I wanted to find the share of Sr replaced by Ba at which SrO2 (Cmcm) has a lattice parameter c of 4.8579 Å (tolerance 0.0040 Å), so I ran the unnamed code with PBEsol at several settings. The settings available to me are 0, 6.25, 12.5 and 25 %, and nothing in between.

At 6.25 %, the first result was 4.8824 Å. Since the value was too high and one run says nothing about the direction, I checked 12.5 % too and found 4.9062 Å.

That moved away from the target. I switched to 0 %, on the other side, and got 4.8591 Å. This is close enough to 4.8579 Å, and the search ended with that run.